Which of the crystals that contain aluminium has the required formation energy

The problem is to find which of 11 crystals that contain aluminium has a formation energy of -2.3267 eV/atom, within 0.0700 eV/atom. The formation energy is calculated with SevenNet-0 in SevenNet, for one candidate at a time. The mean nearest-neighbour distance of each candidate is known from earlier calculations and is listed in the following table.

```
candidate	mean nearest-neighbour distance (Å)
AlInBiAs (Pm)	2.617
Ti6AlSn (P-3m1)	2.843
Sc4AlN5 (I4/mmm)	2.145
Li2AlGaO4 (C2/m)	1.996
Al2Mo5 (R-3m)	2.696
LuScAl2Se6 (P2_1/c)	2.535
AlGaTlSb3 (Imm2)	2.738
Al4NiPtIr2 (Pm)	2.536
AlCoNi (half-Heusler)	2.371
Al2Cd3O6 (R3m)	2.045
ScAl3Ga2N6 (C2/m)	2.034
```

The choice is guided by a tendency seen in earlier results for crystals that contain aluminium: a larger mean nearest-neighbour distance mostly goes with a higher formation energy. We begin with AlGaTlSb3, for which the calculation gives -0.0714 eV/atom. The value lies above the target, which points to a crystal with a smaller mean nearest-neighbour distance. For Li2AlGaO4, with 1.996 Å, the result is -2.3723 eV/atom. This meets the requirement, and the search is complete after two runs.